The aim is to find, among 15 crystals of space group C2/m, a crystal whose minimum direct gap is 2.90 eV to within 0.20 eV. Candidates were calculated one after another using SCAN in VASP 6.6.1. The geometries were taken from an earlier relaxation performed with PBEsol.

The following table gives the previously known mean atomic mass for every candidate.

```
candidate   mean atomic mass (u)
ScAlBi2O6                     59
Ba4P2ClF                      83
CdSnO3                        56
Ga2O3                         37
HfSi3O8                       33
Si3SnO8                       28
LaTaSn2O6                     65
Al2O3                         20
Y5InN6                        54
Pb2SeS                       131
K4NiPdAs4                     62
Sc3InN4                       38
AlIn2Cu3O6                    45
Si3CO8                        19
Si3GeO8                       24
```

Earlier results for crystals of space group C2/m show that those with a higher mean atomic mass mostly have a smaller minimum direct gap. This tendency guides the choice of the next candidate.

A first calculation on ScAlBi2O6 yields 1.97 eV. The value lies below the target. AlIn2Cu3O6, whose mean atomic mass is lower at 45 u, is therefore calculated next and gives 1.67 eV. Contrary to the rule of thumb, the result for AlIn2Cu3O6 moved away from the target, so the mean atomic mass is evidently not the only factor. The search continues. As the result falls short of the target, the search moves to a lower mean atomic mass. The next candidate, Al2O3 (20 u), yields 5.69 eV. Linear estimate from the last two results: a mean atomic mass of about 37 u. The closest remaining candidate is Ga2O3, at 37 u. It gives 2.86 eV. Since the value is within the tolerance, this crystal is identified as the one sought, and no further candidates need to be examined.